# Volume per atom of Sr2SnS4 (Ama2) as a function of biaxial strain in the (010) plane

Below, the biaxial strain in the (010) plane is varied for Sr2SnS4 (Ama2) until its volume per atom lies within 0.070 Å³ of 25.561 Å³. The calculations were done in VASP with PBEsol. Keep in mind that runs exist for -2.4, -1.2, 0, +1.2 and +2.4 % only.

At 0 %, the first run gives 26.239 Å³. We know that stretching a crystal usually gives it more volume. With the value too high, the next run uses -2.4 % and gives 25.531 Å³. This is within the tolerance, so the search stops here.